A transverse speed of sound of 4.13 km/s, to within 0.08 km/s, is sought among 9 crystals of space group C2/m. One candidate at a time is calculated with MACE-MPA-0 in MACE 0.3.16.

The volume per atom of each candidate is known from earlier calculations and is listed in the following table.

```
candidate  volume per atom (Å³)
Al3CoNiPt                 12.84
SnPb5Te6                  34.97
Nb3CrN4                   10.52
Mg3ZnSe4                  20.46
TiAl6W                    14.89
SiGeSn2O8                 10.65
Ta3Nb2C5                  11.30
CoCu                      11.45
SrCa2Te3                  34.51
```

The choice is guided by earlier results for crystals of space group C2/m, in which the transverse speed of sound is mostly lower where the volume per atom is larger.

The first crystal calculated is SrCa2Te3, with a transverse speed of sound of 2.26 km/s. Too low a value calls for a smaller volume per atom, and TiAl6W, with 14.89 Å³, is calculated next, yielding 4.16 km/s. This crystal is accordingly taken as the one that was looked for, and no further crystals are examined.